Target: a mean nearest-neighbour distance of 2.1661 Å for Ba2TaBiO6 (R-3), within 0.0010 Å. Calculations with PBEsol in VASP 6.6.1 search over biaxial strain in the (10-10) plane. Only the settings -3, -1.5, 0, +1.5 and +3 % are available for runs.

The search starts at -3 % and gets 2.1584 Å.

It is known that stretching a crystal usually moves its atoms apart. With the current value too low, the next setting is -1.5 %, giving 2.1660 Å. The result lies within tolerance, and the search is complete after two runs.